### Finding a target work function within films that contain germanium

The task is to find, among 12 films that contain germanium, a crystal whose work function is 4.27 eV, within 0.03 eV. Each candidate is calculated in turn with PBEsol as implemented in Quantum ESPRESSO 7.5. Values of the mean nearest-neighbour distance are already available for all candidates from earlier calculations and are summarized in the following table.

<table>
<tr><th>candidate</th><th>crystal structure</th><th>film</th><th>mean nearest-neighbour distance (Å)</th></tr>
<tr><td>GeSn2Pb3(010)</td><td>Imm2</td><td>13.9 Å</td><td>2.795</td></tr>
<tr><td>Al2Ni9Ge(0001)</td><td>P-3m1</td><td>12.2 Å</td><td>2.459</td></tr>
<tr><td>TiGe2(100)</td><td>Fddd</td><td>7.5 Å</td><td>2.548</td></tr>
<tr><td>Ta3Si4Ge2(001)</td><td>C222</td><td>13.2 Å</td><td>2.560</td></tr>
<tr><td>NaAlGe(100)</td><td>P4/nmm</td><td>8.3 Å</td><td>2.724</td></tr>
<tr><td>WMoSi3Ge(010)</td><td>Amm2</td><td>9.1 Å</td><td>2.532</td></tr>
<tr><td>CaPd2Ge2(100)</td><td>I4/mmm</td><td>8.5 Å</td><td>2.570</td></tr>
<tr><td>IrGe(001)</td><td>–</td><td>9 Å, Ge at the surface</td><td>2.453</td></tr>
<tr><td>Si2GeC(100)</td><td>P-4m2</td><td>15.6 Å</td><td>2.056</td></tr>
<tr><td>MnAlGe(100)</td><td>P4/nmm</td><td>9.6 Å</td><td>2.473</td></tr>
<tr><td>CoRuSiGe(100)</td><td>P2_1</td><td>4.6 Å</td><td>2.368</td></tr>
<tr><td>RuGe(001)</td><td>P2_13</td><td>7.2 Å</td><td>2.464</td></tr>
</table>

For films that contain germanium, earlier results indicate that the work function is mostly smaller when the mean nearest-neighbour distance is larger. The search makes use of this.

The first candidate is NaAlGe(100), with a work function of 3.26 eV.

The value falls short of the target, so we turn to a smaller mean nearest-neighbour distance and calculate CoRuSiGe(100) (2.368 Å), which yields 4.54 eV.

From the last two results, a linear estimate suggests a mean nearest-neighbour distance of about 2.443 Å. We therefore calculate IrGe(001), whose mean nearest-neighbour distance of 2.453 Å is the closest left, and obtain 4.63 eV.

The result for IrGe(001) moved away from the target, against the rule of thumb, so the mean nearest-neighbour distance is not all that counts. The search continues. Since the result is too high, the next candidate should have a larger mean nearest-neighbour distance. We choose Ta3Si4Ge2(001), with 2.560 Å, and obtain 4.27 eV.

This value agrees with the target of 4.27 eV within the tolerance, so this crystal is the one looked for.